Among 10 crystals that contain vanadium, the one with an elastic constant C33 of 178 GPa, within 20 GPa, is sought. The elastic constant C33 is calculated for one candidate at a time with MACE-MPA-0 in MACE 0.3.16. The following table lists the formation energy of the candidates as determined in earlier calculations.

| candidate | formation energy (eV/atom) |
|---|---|
| ZrVN2 (P-6m2) | -1.2631 |
| VCo3 (I4/mmm) | -0.1262 |
| Hf2VCo (P4/mmm) | -0.1356 |
| VCr3Si4 (R3) | -0.3520 |
| V13Co3 (P4/mmm) | -0.0921 |
| V2MnCoBi2 (R3m) | 0.3162 |
| Ta2NbVC4 (P4/mmm) | -0.5900 |
| Zr2VMoN4 (P4mm) | -1.1639 |
| Ta2VN3 (P-62m) | -0.9705 |
| VGaC2 (R3m) | 0.2862 |

Candidates were chosen with reference to earlier results for crystals that contain vanadium, which show that a higher formation energy mostly goes with a lower elastic constant C33. The calculation for Ta2NbVC4, chosen as the first candidate, gives 706 GPa. With the result above the target, V2MnCoBi2 is selected next for its higher formation energy of 0.3162 eV/atom. This yields 128 GPa. The straight line through the latest two results reaches the target near a formation energy of 0.2378 eV/atom. VGaC2, whose formation energy of 0.2862 eV/atom is the closest of the remaining candidates, is calculated next and gives 279 GPa. No further candidate was identified. On the basis of the calculated values and the rule applied throughout the search, a formation energy between 0.2862 eV/atom and 0.3162 eV/atom would be required, and no untried crystal lies in this range. The closest value obtained was 128 GPa, for V2MnCoBi2.